Candidates from crystals that contain tin with a prescribed maximum zone-centre phonon frequency without LO shift

We sought, among 9 crystals that contain tin, a crystal with a maximum zone-centre phonon frequency without LO shift of 811.2 cm⁻¹, within 30.0 cm⁻¹. The maximum zone-centre phonon frequency without LO shift was calculated for one candidate at a time with LDA in VASP 6.6.1. The following table gives the known mean atomic mass for every candidate.

<table>
<tr><th>candidate</th><th>structure</th><th>mean atomic mass (u)</th></tr>
<tr><td>AuSn2</td><td>fluorite</td><td>144.8</td></tr>
<tr><td>Si3Ge4Sn</td><td>Pmm2</td><td>61.7</td></tr>
<tr><td>Sr2HfSnO6</td><td>I4/m</td><td>56.8</td></tr>
<tr><td>SnSiO4</td><td>Cmmm</td><td>35.1</td></tr>
<tr><td>PdSn2</td><td>fluorite</td><td>114.6</td></tr>
<tr><td>CuPd2Sn</td><td>Heusler</td><td>98.8</td></tr>
<tr><td>TiCo2Sn</td><td>Heusler</td><td>71.1</td></tr>
<tr><td>MgSn2Br6</td><td>P-31m</td><td>82.3</td></tr>
<tr><td>Sr2SnPbO6</td><td>P4/mmm</td><td>59.7</td></tr>
</table>

Previous results for crystals that contain tin show a general tendency for the maximum zone-centre phonon frequency without LO shift to be lower when the mean atomic mass is higher, and candidates were chosen with this in mind.

Starting with Sr2SnPbO6, the calculated maximum zone-centre phonon frequency without LO shift is 750.9 cm⁻¹.

The value lies below the target. The next candidate, Sr2HfSnO6, has a lower mean atomic mass of 56.8 u and yields 815.8 cm⁻¹.

The search thus ends with this crystal, whose value agrees with the target of 811.2 cm⁻¹ within the tolerance.